Using PBE in VASP 6.6.1, we search for the biaxial strain in the (001) plane that gives AlGa3In2N6 (Pm) an in-plane stress of −2.52 GPa, within 0.50 GPa. The settings available for the runs were -1.5, -0.75, +0.75 and +1.5 %, and no others.

The search begins at −1.5 %, with a result of −5.22 GPa.
The value so far is too low. Since more stretching needs more tensile stress, the next setting should lie on the side that corrects this, so we try −0.75 %, which gives −2.55 GPa.
With this result inside the tolerance, we can stop the search.